## Finding a crystal with a given longitudinal speed of sound among crystals of space group P-4m2

The goal is a longitudinal speed of sound of 4.548 km/s, within 0.100 km/s, among 9 crystals of space group P-4m2. Each candidate is calculated in turn, using r2SCAN+rVV10 in the unnamed plane-wave code.

The table below lists the mean atomic mass of each candidate, which is already known.

| candidate | mean atomic mass (u) |
|---|---|
| Li2MnCoP2 | 31.6 |
| GaAlSb2 | 85.1 |
| GaInAs2 | 83.6 |
| GaAlP2 | 39.7 |
| GaAlN2 | 31.2 |
| Ge3Pb | 106.3 |
| GaAlAs2 | 61.6 |
| SiGe3 | 61.5 |
| Ge3Sn | 84.1 |

Earlier results for crystals of space group P-4m2 show that those with a higher mean atomic mass mostly have a lower longitudinal speed of sound. This guides the choice of candidates.

For GaAlN2, the first candidate, the result is 8.771 km/s. Too high. Moving to a higher mean atomic mass, we try Ge3Pb (106.3 u) and get 3.841 km/s. The value lies below the target. Next is GaAlSb2, whose mean atomic mass of 85.1 u is lower, and it gives 4.544 km/s. Here the search ends, since this is the crystal that was looked for.